## Searching crystals with the rock-salt structure for a target bulk modulus

Search among 12 crystals with the rock-salt structure for one with a bulk modulus of 17.03 GPa, with a tolerance of 4.00 GPa. The bulk modulus of each candidate is calculated in turn, with PBE+D3(BJ) in CP2K. Known volumes per atom of the candidates, taken from earlier calculations:

| candidate | volume per atom (Å³) |
|---|---|
| RbCl | 36.4 |
| InAs | 22.9 |
| SnC | 14.1 |
| AlAs | 18.0 |
| InTe | 29.9 |
| LiCl | 15.9 |
| SnAs | 23.9 |
| GaAs | 18.9 |
| CdO | 13.4 |
| LuS | 18.8 |
| AlP | 15.7 |
| BiSb | 31.8 |

Previous data on crystals with the rock-salt structure link a larger volume per atom to a lower bulk modulus in most cases, and that steers which candidate comes next. First candidate: BiSb, with a bulk modulus of 56.85 GPa. Above target, so the next pick is RbCl, whose volume per atom, 36.4 Å³, is larger. Result: 16.49 GPa. This is the crystal we were looking for, so the search stops here.